### Strain along a shortest lattice vector under uniaxial stress needed for a target maximum zone-centre phonon frequency without LO shift in C (single layer)

Target: maximum zone-centre phonon frequency without LO shift of C (single layer) at 1544.06 cm⁻¹ ± 6.00 cm⁻¹. Variable: strain along a shortest lattice vector under uniaxial stress. Method GFN1-xTB, program tblite. Runs are available only at -3, -1.5, 0, +1.5 and +3 %.

The first calculation, at 0 %, gives 1503.74 cm⁻¹. Below target, direction unknown from one point. Second run at +1.5 % gives 1477.12 cm⁻¹. Wrong way. Try -3 %: 1580.02 cm⁻¹. Estimate by straight line: -1.4 %. Next run at -1.5 %: 1542.88 cm⁻¹. The result is close enough to 1544.06 cm⁻¹. Search ends.